Among 10 point defects in crystals that contain germanium, one with a gap between filled and empty levels of 0.52 eV, within 0.02 eV, was searched for by calculating candidates one by one with PBEsol in VASP 6.6.1.

The distance to the site's neighbours of each candidate, known from earlier calculations, is listed in the following table.

```
candidate   crystal structure                      defect  mean distance to neighbours (Å)
Si5Ge6Sn                 Pmm2  Sb-doped, cell of 24 atoms                            2.692
Zr2TiGeO8                  Cm                     12.5% N                            2.129
SiGe7                     R3m                    3.57% As                            2.489
Si5GeN8                    Cc   C-doped, cell of 28 atoms                            1.818
Si13Ge                     Cm                     7.69% P                            2.316
Si3Ge2SnN8                 Pm  Sb-doped, cell of 28 atoms                            2.062
La2MgGeO6                 R-3  Bi-doped, cell of 70 atoms                            2.153
GeO2                 P4_2/mnm  Si-doped, cell of 24 atoms                            1.814
SiGe                    P-6m2                    6.25% In                            2.548
Si2GeO6                    C2                       25% B                            1.463
```

The choice of the next candidate was based on earlier results for point defects in crystals that contain germanium, in which a larger distance to the site's neighbours mostly accompanies a smaller gap between filled and empty levels.

1. For Si-doped GeO2, the first candidate, the calculated gap between filled and empty levels is 1.89 eV.
2. Next, Sb-doped Si5Ge6Sn was chosen for its larger distance to the site's neighbours of 2.692 Å, since the previous value was too high. It yields 0.00 eV.
3. Assuming a linear relation between the last two points, the target corresponds to a distance to the site's neighbours of roughly 2.450 Å. Among the candidates left, SiGe7 with 3.57% As is closest at 2.489 Å, and it yields 0.00 eV.
4. Next, Bi-doped La2MgGeO6 was chosen for its smaller distance to the site's neighbours of 2.153 Å, since the previous value was too low. It yields 0.30 eV.
5. From the last two results, a straight line meets the target at a distance to the site's neighbours of roughly 1.907 Å. Among those left, C-doped Si5GeN8 is nearest with 1.818 Å, and its result is 0.51 eV.

The search among crystals stopped here, with the sought crystal identified after five runs.